We search for the biaxial strain in the (001) plane that gives Sr2NbRuO6 (I4/m) a density of 6.237 g/cm³ within 0.010 g/cm³. The density is calculated with PBEsol in the unnamed plane-wave code. Only the settings -1.5, -0.75, 0, +0.75 and +1.5 % are available for calculation.

A first calculation at 0 % gives 6.263 g/cm³.

The last result was too high. The relevant physical fact is that stretching a crystal usually lowers its density. Accordingly, +0.75 % was chosen next. This run gave 6.199 g/cm³.

The results for 0 % and +0.75 % lie on either side of the target of 6.237 g/cm³. These two settings are neighbours in the available set. Both results miss the tolerance. The nearer one belongs to 0 % and equals 6.263 g/cm³. The target would be reached at about +0.30 % on a straight line between them.